The question is at which strain along [110] under uniaxial stress the density of W (bcc) reaches 19.80 g/cm³, within 0.01 g/cm³. It is answered by calculations with EAM in LAMMPS 22 Jul 2025. At settings other than -1.5, -1, -0.5 and 0 %, no runs could be done.

The first run, at 0 %, gives 19.72 g/cm³.
It is known that stretching a crystal usually lowers its density. With the current value too low, the search therefore moves to −0.5 %, where the result is 19.76 g/cm³.
A linear estimate from the last two results places the target near −1.00 %. The run is made at −1 %, the closest available setting, and yields 19.80 g/cm³.
At −1 % the value is 19.80 g/cm³, which satisfies the target. In all, three runs were required.